The task: find the biaxial strain in the (001) plane that gives ZrHfO4 (Cmmm) a minimum direct gap of 5.03 eV, within 0.01 eV. We use G0W0@PBE in ABINIT. PBE provides the relaxed crystal structures that these calculations start from. Only the settings 0, +0.5, +1 and +1.5 % are available for a run, and the search stays within them.

We start at 0 % and obtain 5.14 eV. The search starts at the end of the available range, but the value there is too high. As a result, every remaining candidate lies on one side, and +1 % comes next. It yields 5.07 eV. The last two runs, joined by a straight line, point to about +1.57 %. At +1.5 %, the nearest available setting, we find 5.03 eV. The search ends here, since the result matches 5.03 eV within the tolerance.